## Screening crystals of the Cu3Au type for a target elastic constant C44

Among 9 crystals of the Cu3Au type, which one has an elastic constant C44 of 9.8 GPa to within 2.0 GPa? I find out by calculating candidates one by one with CHGNet 0.3.0, in the chgnet package. From earlier calculations, the candidates have the mean nearest-neighbour distances shown here.

```
candidate  mean nearest-neighbour distance (Å)
FeNi3                                     2.49
LaPb3                                     3.52
LaIn3                                     3.39
Pt3Pb                                     2.92
GaPt3                                     2.79
LuMg3                                     3.26
Ru3Mo                                     2.73
Cd3Pd                                     3.01
NbRh3                                     2.76
```

I choose candidates with the help of earlier results for crystals of the Cu3Au type: in these, the mean nearest-neighbour distance and the elastic constant C44 mostly move in opposite directions, so a larger mean nearest-neighbour distance points to a lower elastic constant C44.

I start with Ru3Mo and obtain 66.6 GPa. Since the result lies above the target, I choose a candidate with a larger mean nearest-neighbour distance. It is LaIn3 (3.39 Å), and the result is 4.0 GPa. A straight line through the last two results puts the target at a mean nearest-neighbour distance of about 3.33 Å. Of the candidates left, LuMg3 comes nearest with 3.26 Å, and it gives 23.0 GPa. The search ends without a match. From the results so far and the rule that guided the search, the wanted crystal should have a mean nearest-neighbour distance between 3.26 Å and 3.39 Å, but none of the untried candidates falls in that range. The closest result was that of LaIn3, at 4.0 GPa.